At what biaxial strain in the (0001) plane does the volume per atom of AuSn (NiAs type) reach 23.788 Å³, within 0.030 Å³? Calculations with CHGNet 0.3.0 in the chgnet package are used to answer this. Calculations are available at the following settings only: -2, -1, 0, +1 and +2 %.

The first calculation, at 0 %, yields 24.014 Å³. The value so far is too high. Since stretching a crystal usually gives it more volume, the next setting is -1 %, which gives 23.885 Å³. Linear estimation from the last two runs suggests -1.8 %. Taking the nearest available setting, -2 %, one obtains 23.793 Å³. That result lies within the tolerance, and the search is complete.